Which of these 11 crystals of three elements has a band gap of 2.3 eV, within 0.1 eV? We find out by running HSE06@PBE in GPAW on one candidate at a time. We take the crystal structures as relaxed beforehand with r2SCAN, and compute everything here on top of them.

We start with what we have, the mean atomic mass of every candidate:

| candidate | structure | mean atomic mass (u) |
|---|---|---|
| Hf3SnO8 | Cmmm | 65 |
| ZnSnN2 | Pna2_1 | 53 |
| Zn2CdSe3 | Cmc2_1 | 80 |
| Si3Ge3N8 | Cc | 30 |
| NaTaO3 | cubic perovskite | 50 |
| In2BN3 | P3m1 | 47 |
| KSn2Cl5 | I4/mcm | 57 |
| LiTaS3 | R3c | 57 |
| Ga2HgS4 | I-42m | 67 |
| HgPbSe2 | P3m1 | 141 |
| KNbO3 | R3m | 36 |

Earlier results for crystals of three elements show that those with a higher mean atomic mass mostly have a smaller band gap. We use that to pick which candidate to try.

Our first calculation, for KNbO3, gives a band gap of 4.1 eV.

That is too high, so we pick a crystal with a higher mean atomic mass: Zn2CdSe3, at 80 u, which gives 2.0 eV.

A straight line through the last two results puts the target at a mean atomic mass of about 74 u. Of the crystals left, Ga2HgS4 comes nearest, at 67 u, and gives 2.4 eV.

So this is the crystal we are looking for, and we stop after three runs.